Problem: find one of 9 crystals of two elements with a transverse speed of sound of 2.124 km/s, allowing 0.100 km/s. Calculations use PBE+D3(BJ) in CP2K, one candidate at a time. Earlier calculations give the following values of mean nearest-neighbour distance for the candidates.

| candidate | mean nearest-neighbour distance (Å) |
|---|---|
| Ba3Ge2 (P4_32_12) | 3.1158 |
| InN (zinc blende) | 2.1811 |
| SrAu2 (P6/mmm) | 2.9440 |
| AlN (zinc blende) | 1.8899 |
| GaN (zinc blende) | 1.9645 |
| InSn (NiAs type) | 3.0878 |
| InAs (zinc blende) | 2.6546 |
| AlAs (zinc blende) | 2.4597 |
| InBi (zinc blende) | 2.9364 |

The choice is guided by a trend seen in earlier results for crystals of two elements: a larger mean nearest-neighbour distance mostly comes with a lower transverse speed of sound.

Start with GaN. The result is 4.122 km/s. This result is too high. A crystal with a larger mean nearest-neighbour distance is tried next. That is AlAs, with a mean nearest-neighbour distance of 2.4597 Å. It gives 3.340 km/s. The value exceeds the target, so the choice moves to a larger mean nearest-neighbour distance. SrAu2 (2.9440 Å) gives 1.386 km/s. The line through the two most recent results reaches the target near a mean nearest-neighbour distance of 2.7611 Å. We take InAs (2.6546 Å) and obtain 2.126 km/s. The result meets the target of 2.124 km/s, so this is the crystal that was looked for.